Among 10 films with (11-20) faces that contain arsenic, which reaches an ionisation energy of 4.91 eV to within 0.04 eV? Calculations with GPAW 26.7.0 at the PBE level, one crystal at a time, decide it. The table lists the mean nearest-neighbour distance of each candidate, taken from earlier calculations.

| candidate | crystal structure | film | mean nearest-neighbour distance (Å) |
|---|---|---|---|
| Ga2InBiAs2(11-20) | P3m1 | 4.3 Å | 2.547 |
| Al2BAs3(11-20) | P3m1 | 3.8 Å | 2.210 |
| In3As2P(11-20) | P3m1 | 4.3 Å | 2.570 |
| AlIn2SbAs2(11-20) | P3m1 | 4.4 Å | 2.567 |
| Al3AsP2(11-20) | P3m1 | 3.9 Å | 2.329 |
| GaAlAs2(11-20) | P3m1 | 10.1 Å | 2.465 |
| AlGa3SbAs3(11-20) | P3m1 | 10.3 Å | 2.496 |
| SrZn2As2(11-20) | P-3m1 | 4.3 Å | 2.598 |
| Ga2AsP(11-20) | R3m | 5.9 Å | 2.410 |
| HgAs2O6(11-20) | P-31m | 5.0 Å | 1.809 |

For films with (11-20) faces that contain arsenic, earlier results mostly pair a larger mean nearest-neighbour distance with a lower ionisation energy, and this guides the search. For Ga2AsP(11-20), the first candidate, the result is 5.22 eV. Too high. Next is AlGa3SbAs3(11-20), with the larger mean nearest-neighbour distance of 2.496 Å, giving 4.91 eV. That matches 4.91 eV within tolerance, and this crystal is the one looked for, found after two runs.